Out of 13 crystals that contain sodium, the aim was to find one with a shear modulus of 14.1 GPa, allowing 1.0 GPa. Candidates were calculated one after another with PBE in VASP 6.6.1. From earlier calculations, the volume per atom was available for all candidates, as shown here.

\begin{tabular}{lr}
\hline
candidate & volume per atom (Å³) \\
\hline
NaInS (P4/mmm) & 27.9 \\
NaAgTe (P4/nmm) & 26.2 \\
Na3TlTe3 (Pm-3m) & 35.9 \\
NaNbO3 (R-3) & 13.3 \\
NaLi2F3 (I4/mmm) & 10.2 \\
NaAgCl2 (R-3m) & 22.6 \\
K2NaCrF6 (Fm-3m) & 14.8 \\
Na3LiBr3Cl (R3m) & 31.9 \\
Na3LiBr4 (P-43m) & 33.3 \\
NaLiSc2F8 (P2/m) & 12.1 \\
NaLaZr2O6 (P4/mmm) & 14.2 \\
KNaZn2F6 (Fm-3m) & 13.7 \\
Na4BrCl3 (I4/mmm) & 24.1 \\
\hline
\end{tabular}

Earlier data on crystals that contain sodium showed a larger volume per atom mostly paired with a lower shear modulus. The next candidate was chosen with this in mind.

1. A first run was made for Na3LiBr4, giving 3.5 GPa.
2. The value lay below the target, so the search moved to a smaller volume per atom. For NaInS, with 27.9 Å³, the calculation gave 13.4 GPa.

The result was within the tolerance of the target, which identified this crystal as the one sought.